Using SevenNet 0.13.0 with SevenNet-0, we locate the pressure at which TiSi (Pnma) reaches a lattice parameter a of 6.4444 Å to within 0.0200 Å. The available settings are limited to 0, 5, 10 and 20 GPa.

We start at 0 GPa and obtain 6.5840 Å.

We know that pressure usually shortens the lattice parameters. As the present value is too high, the search continues with 10 GPa and obtains 6.3229 Å.

From a straight line through the two most recent runs, the target lies at roughly 5.3 GPa. At 5 GPa, the closest available setting, we find 6.4524 Å.

This satisfies the tolerance, and the search concludes.

We summarize all of these runs in the table below, listed in the order in which they ran.

```
pressure (GPa),a (Å)
0,6.5840
10,6.3229
5,6.4524
```